The task is to find the thickness of a film with (11-20) faces that brings the electron affinity of MgZnO2 (R3m) to 3.370 eV. A deviation of up to 0.010 eV is accepted. We use PBE in CP2K. Before these calculations, the structures were relaxed with a different method, PBEsol. The calculations can be done at 4.9, 6.5, 8.1 and 9.7 Å only.

A first run at 9.7 Å gives 3.595 eV. The search started from an extreme setting. That run gave a value that was too high. All remaining settings therefore lie on one side. The next choice was 8.1 Å, which gave 3.535 eV. The direction was right, the step too short. A run at 6.5 Å goes further and gives 3.489 eV. The value moved the right way but has not reached the target. We continue to 4.9 Å. It yields 3.369 eV. This is close enough to the target of 3.370 eV. The search stops here.

All runs described above are listed here in order.

| thickness (Å) | electron affinity (eV) |
|---|---|
| 9.7 | 3.595 |
| 8.1 | 3.535 |
| 6.5 | 3.489 |
| 4.9 | 3.369 |